What thickness of a film with (100) faces brings the ionisation energy of GaInTe5 (I-4) to 4.848 eV? We accept anything within 0.010 eV and find it with PBE calculations in CP2K. These calculations use structures that were relaxed with a different method, PBEsol. The list of possible settings is short: 4, 7.9, 11.9 and 15.9 Å. Nothing outside that list can be run.

At 11.9 Å, our first calculation comes out at 4.808 eV. The result is too low, and we need a second point to know which way to move. At 7.9 Å we get 4.774 eV.

The last step took us further from the target, so we switch sides and run at 15.9 Å. The result is 4.843 eV. That is within the tolerance of the target, so the search ends here.

Every run mentioned so far appears in the table below, earliest first.

```
thickness (Å),ionisation energy (eV)
11.9,4.808
7.9,4.774
15.9,4.843
```